The question is at which shear strain between [100] and [010] the mean nearest-neighbour distance of HfVSi4 (Amm2) equals 2.491 Å, to within 0.003 Å. It is answered by PBEsol calculations carried out in CP2K. Runs are available only at the following settings: 0, +2.25, +4.5 and +6.75 %.

Run 1, at 0 %: 2.510 Å. The initial run, at the outermost available setting, gave a value that is too high. One side of the range is left. +4.5 % is tried next and yields 2.472 Å. Assuming a linear dependence between the last two runs gives +2.2 %. The closest setting available, +2.25 %, yields 2.491 Å. The result agrees with the target of 2.491 Å within the tolerance. The search is complete after three runs.